For CuO (P4_2/mmc), the strain along [001] under uniaxial stress is sought at which the uniaxial stress equals 3.3 GPa within 0.3 GPa. The search uses PBE as implemented in VASP. It should be borne in mind that the workflow permits runs at -1.5, -0.75, +0.75 and +1.5 % alone.

Starting at +0.75 % yields 1.7 GPa.

The value so far is too low. Since more stretching needs more tensile stress, the next setting lies on the side this indicates, and +1.5 % gives 3.4 GPa. This falls within tolerance, so the search is complete after two runs.